### Solution: the pressure needed for a given mean nearest-neighbour distance of MnCdFePb (P4mm)

At which pressure does the mean nearest-neighbour distance of MnCdFePb (P4mm) reach 2.759 Å, within 0.002 Å? Calculations with PBEsol in VASP 6.6.1 answer this. Runs are possible at 0, 1.5, 3, 4.5 and 6 GPa and at no other setting.

Starting at 0 GPa, we obtain 2.808 Å. The value so far is too high. Since pressure usually brings the atoms closer together, the next setting to try is 1.5 GPa, which gives 2.794 Å. The last step went the right way but not far enough, so the next run is at 3 GPa, further on. It gives 2.781 Å. A straight line through the last two runs reaches the target at about 5.5 GPa. The nearest available setting is 6 GPa, which gives 2.758 Å. That result is close enough to 2.759 Å, and the search stops after four runs.